Finding a crystal with a given formation energy among crystals that contain zinc

This section identifies which of 11 crystals that contain zinc has a formation energy of -2.830 eV/atom, within 0.060 eV/atom. We calculated candidates one by one with SevenNet-l3i5 in SevenNet. For each candidate, the volume per atom is known from earlier calculations, as shown in the following table.

| candidate | volume per atom (Å³) |
|---|---|
| Zn4Hg2TeSe5 (P3m1) | 26.82 |
| Zn2CdO3 (C2) | 13.79 |
| MgZn3S4 (Pm-3m) | 17.09 |
| TiZnSeC (R3m) | 19.08 |
| Sc3Zn2AlO8 (R-3m) | 11.60 |
| ZnTe (wurtzite) | 29.66 |
| MgZnGe2O4 (P3m1) | 14.56 |
| ZnHgO2 (Cmmm) | 16.00 |
| MgZn2SeS2 (P3m1) | 22.32 |
| ScZn4InO7 (P6_3/mmc) | 12.86 |
| Mn2ZnNi4Si (R-3m) | 11.70 |

Among crystals that contain zinc, a larger volume per atom mostly goes with a higher formation energy, according to earlier results. This trend guided the search. For TiZnSeC, the first candidate, the formation energy is 0.019 eV/atom. The result exceeds the target. Mn2ZnNi4Si, with its smaller volume per atom of 11.70 Å³, gives -0.311 eV/atom. To lower the result, we chose Sc3Zn2AlO8, whose volume per atom is smaller (11.60 Å³). This gives -2.803 eV/atom. Its value matches -2.830 eV/atom within the tolerance, so this crystal is the one we looked for.